The biaxial strain in the (010) plane at which Nb2O5 (C2/m) reaches a target strain normal to the plane

The question here is which biaxial strain in the (010) plane sets the strain normal to the plane of Nb2O5 (C2/m) to 0.8 %, within 0.1 %, and we answer it with PBEsol calculations in VASP 6.6.1. Only the settings -2, -1, +1 and +2 % are open to calculation.

At +2 %, the first run yields -1.4 %. The current result is too low. It is known that a crystal that is stretched in a plane usually gets thinner across it. The search accordingly steps to -1 %, where the value becomes 0.7 %. The value falls within the tolerance, and the search concludes here.